Search over biaxial strain in the (110) plane for the volume per atom of Ba3Sr5Ti8O24 (P4/mmm)

The aim was a volume per atom of 12.91 Å³ for Ba3Sr5Ti8O24 (P4/mmm), with a tolerance of 0.04 Å³, reached by varying the biaxial strain in the (110) plane. All runs were done in LAMMPS 22 Jul 2025 at the rigid-ion Morse level. Runs were available for -1.5, 0, +1.5 and +3 %, and only for these.

Starting at 0 %, the calculation returned 12.36 Å³.

It is known that stretching a crystal usually gives it more volume. With the value too low, +1.5 % was chosen next and gave 12.62 Å³.

From the last two runs, a linear estimate placed the target near +3.2 %. Since +3 % was the closest available setting, it was used, giving 12.89 Å³.

With this the target of 12.91 Å³ was met within the tolerance, and the search stopped.